Using HSE06@PBE in GPAW, we go through 12 crystals that contain sulfur one by one, looking for a minimum direct gap of 1.95 eV within 0.07 eV. We took structures that had already been relaxed with r2SCAN+D3(BJ). The mean atomic mass of each candidate is known beforehand and is shown below.

| candidate | structure | mean atomic mass (u) |
|---|---|---|
| Al2SeS | P-3m1 | 41.25 |
| Al2Ga2Se3S | P3m1 | 57.80 |
| ZrHfS4 | C2/m | 66.33 |
| HfSeS | P2/m | 96.51 |
| HfSeS | Cm | 96.51 |
| ZnGa2S4 | I-4 | 47.58 |
| Bi3SbTe5S | Cm | 141.88 |
| HfPtSe2S2 | Pm | 99.27 |
| GaInS2 | P-3m1 | 62.17 |
| W4Se7S | P3m1 | 110.02 |
| Mo4Se5S3 | Cm | 72.90 |
| ZrSeS | P6_3mc | 67.42 |

For crystals that contain sulfur, earlier calculations suggest that the mean atomic mass and the minimum direct gap tend to move in opposite directions: a higher mean atomic mass mostly means a smaller minimum direct gap. That guides which candidate to try.

The search begins with ZnGa2S4. Its minimum direct gap is 3.55 eV. The result is too high, so the next mean atomic mass should be higher. W4Se7S has 110.02 u. It gives 1.48 eV. Too low a value calls for a lower mean atomic mass. The candidate HfSeS (P2/m), with 96.51 u, is calculated next and gives 1.62 eV. Following a straight line through the two latest results, we aim for a mean atomic mass of about 64.67 u. That points to ZrHfS4 (66.33 u), which gives 1.91 eV. That matches the target of 1.95 eV, and the search ends after four runs.